Which of 12 crystals that contain silver has a minimum direct gap of 0.639 eV, within 0.070 eV? We calculate the minimum direct gap for one candidate at a time, with WC in GPAW. The structures used here come from an earlier relaxation with PBEsol, a different method.

The mean atomic mass of every candidate is already known:

| candidate | structure | mean atomic mass (u) |
|---|---|---|
| Ag5BiS4 | Cmc2_1 | 88 |
| Ag5SbS4 | Cmc2_1 | 79 |
| Ag5AsS4 | Cmc2_1 | 74 |
| NaAgB2Se4 | I422 | 59 |
| Li3AgPCl | R3m | 33 |
| MgAg6Cl8 | Fm-3m | 64 |
| CuAgO | Cmme | 62 |
| Cu3AgO2 | Cmce | 55 |
| LiIn2AgS4 | I-4 | 59 |
| Li3AgH8N4 | I-4 | 12 |
| LiTa2AgO6 | R3 | 57 |
| Al2CuAgS4 | I-4 | 44 |

Earlier results for crystals that contain silver show that those with a higher mean atomic mass mostly have a smaller minimum direct gap. We use this to guide the choice.

We start with Ag5BiS4. Its minimum direct gap comes out as 0.521 eV. Too low. We pick a crystal with a lower mean atomic mass, Ag5SbS4 (79 u), and get 0.653 eV. That meets the target: Ag5SbS4 gives 0.653 eV. The search took two runs.